The biaxial strain in the (001) plane is to be found at which Nb (bcc) has a mean nearest-neighbour distance of 2.847 Å, within 0.002 Å. Calculations are done with r2SCAN in GPAW. Runs can be performed at the following settings only: -3, -1.5, 0, +1.5 and +3 %.

First, 0 % is tried, giving 2.858 Å.
So far the result is too high. It is known that stretching a crystal usually moves its atoms apart. The next setting was therefore -1.5 %, which gave 2.846 Å.
With this, the target of 2.847 Å is matched within the tolerance. The search ends here.
By interpolation, the exact target of 2.847 Å corresponds to about -1.38 %.